### Crystals of three elements: selection by mean nearest-neighbour distance

Goal: a mean nearest-neighbour distance of 2.59 Å, within 0.04 Å, among 13 crystals of three elements. Method MACE-MPA-0, program MACE 0.3.16, one crystal per run.

Mean atomic mass is available for every candidate:

\begin{tabular}{lrr}
\hline
candidate & structure & mean atomic mass (u) \\
\hline
Mg2HgS3 & P3m1 & 58 \\
Si2Ge3Sn7 & P3m1 & 92 \\
Ni5Si3Ge2 & C2/m & 52 \\
BeAl2O4 & Pnma & 18 \\
Ti8C3N & C222 & 36 \\
CoNiS2 & P-3m1 & 45 \\
CsCaI3 & Cmcm & 111 \\
NbPO5 & P4/nmm & 29 \\
Ge2SeS & Pmmn & 64 \\
In2NiCu & P2/m & 88 \\
FeRuSi4 & R-3m & 45 \\
Hf2PC & R-3m & 100 \\
Al3InO6 & R-3 & 29 \\
\hline
\end{tabular}

The choice of candidates relies on earlier results for crystals of three elements, in which a higher mean atomic mass has mostly come with a larger mean nearest-neighbour distance.

First candidate: BeAl2O4. Mean nearest-neighbour distance: 1.70 Å. To bring the result up, In2NiCu is calculated next, with a higher mean atomic mass of 88 u. It gives 2.64 Å. Above target, so lower mean atomic mass next: Ge2SeS, mean atomic mass 64 u, gives 2.60 Å. That meets the target of 2.59 Å, so this crystal is the one looked for. Stopped after three runs.